Finding the pressure that gives MgZnO2 (P-4m2) a chosen density

The pressure is varied for MgZnO2 (P-4m2). The aim is a density of 4.48 g/cm³, with a tolerance of 0.02 g/cm³. LAMMPS computes each run with rigid-ion Morse. The available settings are 0, 4, 8 and 12 GPa. No others can be used.

The first run is at 0 GPa. It gives 4.25 g/cm³. The value so far is too low. We know that pressure raises the density. The next setting is therefore 8 GPa. It gives 4.48 g/cm³. This is within the tolerance. The search ends.